Calculations with PET-OMAD-S in UPET 0.3.1 are made one candidate at a time to find which of 10 crystals that contain indium has a density of 4.550 g/cm³, within 0.060 g/cm³. For every candidate, the mean atomic mass is known in advance, as listed here.

```
candidate          mean atomic mass (u)
K2AlInTe4 (I-42m)                  91.3
Ga2In5As7 (R3m)                    88.4
In5AsP2N2 (I-4m2)                  73.9
YAl4InN6 (Cm)                      33.0
SrMg2AlIn (I4mm)                   55.6
Al3In3Sb5N (Pm)                    87.4
Ga2InP3 (Imm2)                     57.9
GaInSbAs (P4mm)                    95.3
AlInAsP (Pm)                       61.9
Al2In2As3P (Cm)                    67.4
```

As a guide, earlier data on crystals that contain indium show that the density is mostly higher for those whose mean atomic mass is higher.

The calculation for Ga2InP3, chosen first, gives a density of 4.417 g/cm³. The result is too low. The next candidate, Al2In2As3P, has a higher mean atomic mass (67.4 u) and gives 4.537 g/cm³. This crystal therefore meets the criterion, and the search stops after two runs.